A shortest interatomic distance of 2.658 Å, within 0.001 Å, is targeted for Ge (Pm-3n) by varying the pressure. All runs were made in the unnamed code with PBEsol. The available settings are limited to -2, -1, 0, 0.3, 0.7, 1.5, 3, 5, 7.5 and 10 GPa.

The initial run was done at 7.5 GPa and yields 2.585 Å.

The value so far is too low. Since pressure usually brings the atoms closer together, the next run uses 0.3 GPa, which gives 2.658 Å.

With this, the tolerance is satisfied and the search was stopped.